The aim is to identify, among 10 crystals that contain lead, a crystal with a maximum zone-centre phonon frequency without LO shift of 185 cm⁻¹ within 30 cm⁻¹, calculating the maximum zone-centre phonon frequency without LO shift of one candidate after another with PBEsol in VASP. For each candidate the volume per atom is already known from earlier calculations, and these values are collected in the following table.

| candidate | structure | volume per atom (Å³) |
|---|---|---|
| SnPb4Se3S2 | R-3m | 26.887 |
| SrPbSe2 | R-3m | 29.351 |
| Ba2PbO4 | I4/mmm | 17.699 |
| CaMg2Pb | P4/mmm | 27.137 |
| PbSe2 | rutile | 30.399 |
| Si7Pb | Amm2 | 22.012 |
| CdCu2Pb | Heusler | 17.686 |
| CaPbBi2 | P4/mmm | 29.494 |
| Si2PbN4 | Imma | 10.513 |
| CaTi2PbO6 | I-42m | 11.594 |

For crystals that contain lead, earlier calculations indicate that where the volume per atom is larger, the maximum zone-centre phonon frequency without LO shift is mostly lower. This trend steers the search.

First to be calculated is SrPbSe2, which comes out at 146 cm⁻¹.

That is too low, so a crystal with a smaller volume per atom is chosen next: CaMg2Pb, whose volume per atom is 27.137 Å³. It gives 206 cm⁻¹.

The result lies within the allowed deviation from the target, and this crystal ends the search.